Target: a strain normal to the plane of 2.01 % for Ta3NbO10 (Cm), within 0.20 %. The biaxial strain in the (100) plane is varied, and each run is calculated with PET-OMat-S in UPET 0.3.1. Calculations are available only at -1.5, -0.75, +0.75 and +1.5 %.

A first run at −0.75 % gives 0.91 %.

The current value is too low, and a crystal that is stretched in a plane usually gets thinner across it. The search therefore moves to −1.5 %, which yields 1.93 %. The result meets the target of 2.01 % within tolerance, so the search stops here, after two runs.